Among 13 crystals of two elements, which one reaches a product of resistivity and mean free path of 6.48 ×10⁻¹⁶ Ω m², to within 0.50 ×10⁻¹⁶ Ω m²? Candidates are calculated one by one with PBEsol in VASP. Earlier calculations provide the volume per atom for all candidates, listed here.

| candidate | structure | volume per atom (Å³) |
|---|---|---|
| LuI2 | fluorite | 32.80 |
| Cu2Pt | I4/mmm | 12.61 |
| LaPd | Cmcm | 24.53 |
| Al5Cu | Pmmm | 15.23 |
| FeNi2 | I4/mmm | 10.63 |
| NaIn3 | Cu3Au type | 24.73 |
| NiCu3 | P4/mmm | 11.06 |
| Ta2Nb | CdI2 type | 17.61 |
| Nb3Ag | Cmmm | 17.19 |
| TiIn3 | Imm2 | 21.05 |
| CoMo2 | I4/mcm | 13.60 |
| YGe | Cmcm | 22.00 |
| MnAl | CsCl type | 12.37 |

The choice is guided by earlier results for crystals of two elements. In these, crystals with a larger volume per atom mostly also have a larger product of resistivity and mean free path.

1. First candidate: CoMo2, with a product of resistivity and mean free path of 8.28 ×10⁻¹⁶ Ω m².
2. Since the value is too high, a smaller volume per atom is needed. NiCu3 has 11.06 Å³ and gives 7.05 ×10⁻¹⁶ Ω m².
3. Too high, so I pick FeNi2, whose volume per atom is smaller at 10.63 Å³. Its result is 6.77 ×10⁻¹⁶ Ω m².

So this is the crystal that fits the target of 6.48 ×10⁻¹⁶ Ω m². The search ends after three runs.